The goal is the strain along [100] under uniaxial stress that brings the density of Hf2TiVN4 (P4mm) to 10.060 g/cm³, with a tolerance of 0.008 g/cm³. The runs use PET-OMat-S in UPET. Only the settings -3.6, -2.4, -1.2 and 0 % are available for runs.

At 0 %, the first calculation yields 9.956 g/cm³. The value so far is too low. Since stretching a crystal usually lowers its density, the search moves to −1.2 %, which gives 10.008 g/cm³. The last two runs, joined by a straight line, point to roughly −2.4 %. At −2.4 %, the nearest available setting, the result is 10.061 g/cm³. The result matches the target of 10.060 g/cm³ within the tolerance, and the search stops after three runs.